For ScPdSb (half-Heusler), the pressure giving a density of 7.505 g/cm³ within 0.020 g/cm³ is located by calculations with LDA in GPAW. Calculations are available only at the following settings: 0, 1.5, 3 and 6 GPa.

Run 1 is made at 6 GPa and gives 7.851 g/cm³. It is known that pressure raises the density. As the value was too high, the search moved to 1.5 GPa, and the result was 7.598 g/cm³. A linear estimate based on the last two runs points to about -0.2 GPa, and the nearest available setting, 0 GPa, yields 7.506 g/cm³. The result agrees with the target of 7.505 g/cm³ within the tolerance, so no further runs were made.

Table of all runs, listed in the order in which they were carried out:

| pressure (GPa) | density (g/cm³) |
|---|---|
| 6 | 7.851 |
| 1.5 | 7.598 |
| 0 | 7.506 |